Search among crystals that contain aluminium for a set band gap

Among 14 crystals that contain aluminium, one with a band gap of 1.521 eV (tolerance 0.200 eV) is sought. The band gap is calculated candidate by candidate using HSE03 in the unnamed plane-wave code. The crystal structures were relaxed beforehand with PBE. For each candidate, the mean atomic mass is known in advance:

```
candidate          mean atomic mass (u)
Al2O3 (Fdd2)                      20.39
YAl2N3 (P-3m1)                    30.82
Al7Ga2InP10 (Pm)                  37.64
Al3InSb4 (R3m)                    85.35
Al2In3As5 (R3m)                   77.30
Sc3Al2N5 (I4/mmm)                 25.89
AlB2N3 (R3)                       15.10
Al2S3 (R-3)                       30.03
AlGa7Sb6N2 (R3m)                  79.60
Sc2AlGaO6 (R3)                    28.26
ScAlB2N4 (P-42m)                  18.70
AlInAsP (P3m1)                    61.92
LaSc2AlO6 (R3)                    35.18
Y2ScAlN4 (I4/mmm)                 38.22
```

Candidates are picked using a trend seen in earlier results for crystals that contain aluminium, where a higher mean atomic mass mostly goes with a smaller band gap.

First, AlB2N3 is calculated: 6.017 eV.

As the result is too high, the search moves to a higher mean atomic mass, choosing AlInAsP (61.92 u). This gives 1.252 eV.

The value is below the target. The next candidate has a lower mean atomic mass: Y2ScAlN4, at 38.22 u, which gives 1.322 eV.

The search is complete after three runs, as this is the crystal sought.